Density of Ba2TaBiO6 (C2/m) as a function of biaxial strain in the (100) plane

Aim: find the biaxial strain in the (100) plane at which Ba2TaBiO6 (C2/m) has a density of 8.17 g/cm³, within 0.01 g/cm³. Method: PBEsol, run in VASP. Runs are possible only at -1.5, -1, -0.5 and 0 %.

The first run, at 0 %, gives 8.06 g/cm³. So far the result is too low. It is known that stretching a crystal usually lowers its density. The search therefore moves to -0.5 %, which gives 8.12 g/cm³. A straight line through the last two runs reaches the target at about -0.92 %. The nearest available setting, -1 %, gives 8.17 g/cm³. This is close enough, and the search ends.

Table of runs, in order of calculation.

\begin{tabular}{lr}
\hline
strain (\%) & density (g/cm³) \\
\hline
0 & 8.06 \\
-0.5 & 8.12 \\
-1 & 8.17 \\
\hline
\end{tabular}